### Searching crystals of four elements for a chosen effective hole mass

Among 11 crystals of four elements, we calculate the effective hole mass of one candidate at a time with LDA in GPAW, looking for one within 0.040 mₑ of 0.912 mₑ. Before these calculations, the structures had been relaxed with r2SCAN+rVV10.

The minimum direct gap of every candidate is known from previous calculations. Here they are:

\begin{tabular}{lr}
\hline
candidate & minimum direct gap (eV) \\
\hline
ScGe2SbS5 (P3m1) & 0.82 \\
Ge2BiSbTe5 (P3m1) & 0.50 \\
Sn4TeSeS2 (Pm) & 0.77 \\
W2Mo2Se7S (P3m1) & 0.72 \\
MgSnP2S6 (C2) & 2.06 \\
Ge4SnTe4Se (R3m) & 0.59 \\
ScPbPI2 (P-6m2) & 1.01 \\
GeBi3SbTe7 (P3m1) & 0.41 \\
ScGe2SbSe5 (P3m1) & 0.67 \\
Ge4Te2SeS (Pm) & 0.29 \\
MgZrGe2O5 (P3m1) & 1.17 \\
\hline
\end{tabular}

Past results for crystals of four elements point the way, since a larger minimum direct gap in these crystals has mostly come with a larger effective hole mass.

First up is Ge2BiSbTe5, and its effective hole mass is 0.107 mₑ.

That is too low, so the next pick has a larger minimum direct gap: ScGe2SbS5, at 0.82 eV. It gives 0.558 mₑ.

A straight line through the last two results puts the target at a minimum direct gap of about 1.07 eV. Of the crystals left, ScPbPI2 comes closest, at 1.01 eV, and it gives 0.902 mₑ.

That matches the target of 0.912 mₑ, so this crystal is the one the search was after.